Calculations with PBEsol in GPAW are used to find at which biaxial strain in its plane the minimum direct gap of GeSb2Te2Se2 (single layer) comes to 0.701 eV, within 0.009 eV. The available settings are -1.5, -0.75, 0, +0.75 and +1.5 %. No other settings can be run.

At 0 %, the first run gives 0.607 eV. The result falls short of the target. With one point the direction is unknown, so we try +0.75 %, which gives 0.563 eV.

A straight line through the last two runs reaches the target at about −1.60 %. The nearest available setting is −1.5 %. It gives 0.705 eV. This is within the tolerance, so the search ends.